One at a time, 10 crystals that contain lithium are calculated with PBE in VASP until one has a maximum zone-centre phonon frequency without LO shift of 659 cm⁻¹, within 20 cm⁻¹.

Earlier calculations supply the following values of mean nearest-neighbour distance:

```
candidate,structure,mean nearest-neighbour distance (Å)
Na2LiSbI6,P4/m,3.09
LiBr,rock salt,2.75
Li2NbAsO6,R3,1.92
Li8ZrO6,R-3,1.94
LiAgF2,R-3m,2.06
Cs2LiInCl6,Fm-3m,2.80
Na2LiF3,P-3m1,2.23
Li5Br4Cl,I4/mmm,2.64
LiYTe2,R3m,2.86
LiAlC,P6_3/mmc,2.20
```

Among crystals that contain lithium, a larger mean nearest-neighbour distance mostly goes with lower values of maximum zone-centre phonon frequency without LO shift, according to earlier results. The search uses this.

Calculated first, LiYTe2 gives 273 cm⁻¹.

That is too low, so a crystal with a smaller mean nearest-neighbour distance comes next: LiAgF2, with 2.06 Å. It gives 460 cm⁻¹.

The value is too low, so Li2NbAsO6 is tried next for its smaller mean nearest-neighbour distance of 1.92 Å. It gives 725 cm⁻¹.

Through the last two results, a straight line meets the target near a mean nearest-neighbour distance of 1.95 Å. Li8ZrO6, with 1.94 Å, is closest of those left and gives 652 cm⁻¹.

The search therefore ends here with the crystal sought.